Search over strain along [010] under uniaxial stress for the band gap of Na3MnPCO7 (P2_1/m)

For Na3MnPCO7 (P2_1/m), the strain along [010] under uniaxial stress giving a band gap of 4.747 eV, within 0.010 eV, was sought. The runs used mBJ in VASP 6.6.1. The calculations used structures previously relaxed with PBEsol. Runs were available for -1.6, -0.8, 0, +0.8 and +1.6 %, and only for these.

The search began at 0 %, which gave 4.850 eV. The value was above the target. With one run only the direction was unknown, so -1.6 % was tried next, giving 4.752 eV. This was within the tolerance, and the search ended after two runs.